Search for the strain along [110] under uniaxial stress that brings the volume per atom of ZnSe (zinc blende) to 22.53 Å³, within 0.02 Å³, using PBEsol calculations in Quantum ESPRESSO 7.5. Only 0, +1.5, +3 and +4.5 % can be run, and nothing else is available.

Starting at 0 % gives 22.29 Å³. The result is too low, and stretching a crystal usually gives it more volume. Moved to +3 % accordingly, which gives 22.54 Å³.

That meets the target of 22.53 Å³ within tolerance. No further runs needed. The runs, interpolated, would give exactly 22.53 Å³ at about +2.88 %.